### Exercise: screening crystals that contain strontium for a chosen bulk modulus

The task is to find, among 9 crystals that contain strontium, a crystal whose bulk modulus is 188.35 GPa within 5.00 GPa. I run MACE-MPA-0 in MACE for one candidate after another.

Here is the formation energy of each candidate, as known from previous calculations.

| candidate | structure | formation energy (eV/atom) |
|---|---|---|
| Sr3CaPtO6 | R-3c | -2.46 |
| Sr2HfSiO6 | Fm-3m | -3.27 |
| Ba2SrZr2SnO9 | Cmmm | -3.03 |
| SrGaIn | Pnma | -0.47 |
| Sr2ZrSnO6 | P4/mmm | -2.85 |
| Sr2SiGeO6 | Fm-3m | -2.61 |
| SrCd2P2 | P-3m1 | -0.61 |
| Sr6SnPbO2 | Fm-3m | -1.54 |
| BaSr2Ta3O9 | P4/mmm | -3.01 |

For crystals that contain strontium, a higher formation energy has mostly gone with a lower bulk modulus in earlier results, and this guides my choice.

Starting with SrCd2P2, I find 56.72 GPa. This is too low, so I take a crystal with a lower formation energy next: BaSr2Ta3O9, whose formation energy is -3.01 eV/atom. It gives 175.19 GPa. I need a higher value, so I go to a crystal with a lower formation energy. For Sr2HfSiO6, with -3.27 eV/atom, I get 186.53 GPa. This is the crystal I was after, which ends the search.